Screening films with (110) faces that contain tellurium for a target ionisation energy

This search covers 12 films with (110) faces that contain tellurium. It seeks an ionisation energy of 4.13 eV (tolerance 0.06 eV) and calculates it with r2SCAN in VASP 6.6.1 for one candidate at a time.

Earlier calculations give the following band gap for the candidates.

| candidate | crystal structure | film | band gap (eV) |
|---|---|---|---|
| Cd2TeSe(110) | – | 9 Å, Te at the surface | 1.641 |
| Mg3Te2S(110) | – | 12 Å, S at the surface | 1.056 |
| Cs2Te3(110) | Cmc2_1 | 13.7 Å | 1.031 |
| AgInTe2(110) | I-42d | 4.5 Å | 1.986 |
| ZnTe(110) | zinc blende | 12.8 Å | 2.149 |
| SrPbTe2(110) | – | 9 Å, Pb at the surface | 1.060 |
| InCuTe2(110) | I-42d | 6.7 Å | 0.641 |
| Mg3Te2Se(110) | – | 12 Å, Se at the surface | 1.098 |
| SrTe(110) | rock salt | 11.9 Å | 1.797 |
| PbTe(110) | rock salt | 13.7 Å | 1.101 |
| TiRuTe(110) | half-Heusler | 10.7 Å | 0.391 |
| MgPb2Te2Se(110) | I4mm | 9.4 Å | 1.094 |

Guide for films with (110) faces that contain tellurium, from earlier results: a larger band gap mostly comes with a higher ionisation energy.

First: Mg3Te2Se(110), with an ionisation energy of 4.69 eV. Above the target. A smaller band gap is tried with InCuTe2(110) (0.641 eV), which gives 4.99 eV. Against the rule of thumb, InCuTe2(110) moved the result away from the target, so band gap alone does not decide. The search continues. To lower the result, a crystal with a smaller band gap is selected: TiRuTe(110) (0.391 eV). Its calculation yields 4.09 eV. That matches the target of 4.13 eV, so this is the crystal sought. The search ends after three runs.